## Finding the biaxial strain in the (0001) plane that gives InN (wurtzite) a target volume per atom

Using MACE-MPA-0 in MACE 0.3.16, we looked for the biaxial strain in the (0001) plane at which the volume per atom of InN (wurtzite) equals 16.430 Å³ to within 0.020 Å³. Runs are only possible at the following settings: 0, +0.5, +1 and +1.5 %.

Starting from 0 %, the result is 16.170 Å³. Our current value is too low. Physics points the way here: stretching a crystal usually gives it more volume. Following that, we moved to +1 % and obtained 16.371 Å³. A straight line through the last two runs reaches the target at about +1.29 %. The nearest available setting is +1.5 %, and it gives 16.473 Å³. No available setting gives a result within the tolerance. The target, 16.430 Å³, falls between what +1 % and +1.5 % produce, and these two are neighbours in the range. Of them, +1.5 % comes closest at 16.473 Å³. Interpolating linearly between the two results puts the target at roughly +1.29 %.